To find a crystal with a transverse speed of sound of 3.101 km/s, within 0.070 km/s, candidates from a set of 12 crystals of four elements are calculated one by one. The calculations use PBEsol in VASP. Previous calculations provide the volume per atom of each candidate. They are summarised in the table below.

\begin{tabular}{lr}
\hline
candidate & volume per atom (Å³) \\
\hline
Sc3AlInN5 (Cm) & 10.94 \\
Y2VPO8 (I-4m2) & 12.54 \\
Be2GeSnP4 (I-4) & 18.38 \\
Y4TeSeO4 (Cmmm) & 17.92 \\
Al3GaSb2As2 (Pmm2) & 25.90 \\
K3La2YTe6 (C2/m) & 36.57 \\
ScHfNi4Si4 (Cmmm) & 13.38 \\
Al3GaIn2N6 (P3m1) & 12.22 \\
MgZnCd2S4 (R3m) & 22.81 \\
Ba2BiPO6 (Fm-3m) & 13.39 \\
TaNb2Ru2W (P4mm) & 15.83 \\
ZrHfCN (P3m1) & 12.05 \\
\hline
\end{tabular}

Within crystals of four elements, previous results show an opposite trend between the two properties: as the volume per atom increases, the transverse speed of sound mostly decreases. The next candidate is chosen with this in mind. K3La2YTe6 is calculated first, with a result of 1.848 km/s. Too low, so the next choice is Al3GaSb2As2, whose volume per atom is smaller (25.90 Å³). The result is 2.785 km/s. Drawing a straight line through the last two points gives a volume per atom of roughly 22.30 Å³ for the target, and the nearest remaining candidate, MgZnCd2S4 (22.81 Å³), yields 2.222 km/s. With MgZnCd2S4, the result went the wrong way. This shows that the volume per atom is not the only factor, and the search continues from here. To bring the result up, the search picks a crystal with a smaller volume per atom: TaNb2Ru2W (15.83 Å³). It gives 2.505 km/s. To bring the result up, the search picks a crystal with a smaller volume per atom: ZrHfCN (12.05 Å³). It gives 3.915 km/s. A linear estimate from the last two results places the target near a volume per atom of 14.23 Å³. The closest remaining candidate is Ba2BiPO6, at 13.39 Å³. It gives 3.100 km/s. It matches the target of 3.101 km/s, so the search ends here.